Using VASP 6.6.1 with PBE, ionisation energy is calculated candidate by candidate to find which of 8 films with (010) faces that contain phosphorus reaches 5.58 eV within 0.02 eV. Earlier calculations give the band gap of each candidate, as listed below.

| candidate | crystal structure | film | band gap (eV) |
|---|---|---|---|
| AlGa2As2P(010) | Imm2 | 8.0 Å | 1.1 |
| In4As2PN(010) | Cm | 6.2 Å | 0.6 |
| GaIn2AsP2(010) | Imm2 | 8.3 Å | 0.9 |
| Al2SbP(010) | Cm | 6.2 Å | 0.2 |
| Ga3In2P5(010) | Cm | 4.0 Å | 1.9 |
| GaAlP2(010) | Pmc2_1 | 6.7 Å | 1.6 |
| AlIn3P4(010) | Cm | 10.3 Å | 1.2 |
| MgSiP2(010) | Pna2_1 | 8.1 Å | 1.6 |

Among films with (010) faces that contain phosphorus, a larger band gap has mostly gone with a higher ionisation energy in earlier results. The choice of candidates follows this trend. We begin with Al2SbP(010), obtaining 5.23 eV. A larger band gap is needed, and GaIn2AsP2(010) (0.9 eV) is calculated next, returning 5.02 eV. Against expectation, GaIn2AsP2(010) moves the result away from the target, so more than band gap is at work. The search proceeds. Next is GaAlP2(010), whose band gap of 1.6 eV is larger. Its result is 5.58 eV. The result matches the target of 5.58 eV, so this crystal is the one sought.